The aim is to find, among 12 crystals of two elements, one whose minimum direct gap is 4.759 eV to within 0.200 eV. Each candidate is calculated in turn with TPSS, using VASP 6.6.1. We took structures that had already been relaxed with PBEsol.

Below is the mean atomic mass for all candidates, known before the search starts.

```
candidate    structure  mean atomic mass (u)
BN            wurtzite                 12.41
ZnTe          wurtzite                 96.49
MgTe          wurtzite                 75.95
GeF2        P2_12_12_1                 36.88
TiO2          I4_1/amd                 26.62
SiSn       zinc blende                 73.40
CdSe       zinc blende                 95.69
ZrO2            Pca2_1                 41.07
GaSb          wurtzite                 95.74
SiC        zinc blende                 20.05
ZrSe2           Pca2_1                 83.06
ZrO2          P4_2/nmc                 41.07
```

In earlier results for crystals of two elements, the ones whose mean atomic mass is higher mostly have a minimum direct gap that is smaller, so the mean atomic mass is a useful guide here. The first candidate is SiSn, and its minimum direct gap comes out as 0.824 eV. That is too low, so a crystal with a lower mean atomic mass is next: SiC, whose mean atomic mass is 20.05 u. It gives 4.494 eV. From a straight line through the last two results, the target lies at a mean atomic mass of about 16.20 u. The best match left is BN, with 12.41 u, and it gives 8.540 eV. We are closing this search with no hit. Judging by the results so far and the rule we searched by, the mean atomic mass of the wanted crystal should lie between 12.41 u and 20.05 u. None of the untried candidates has a mean atomic mass in that interval. The closest was SiC, with 4.494 eV.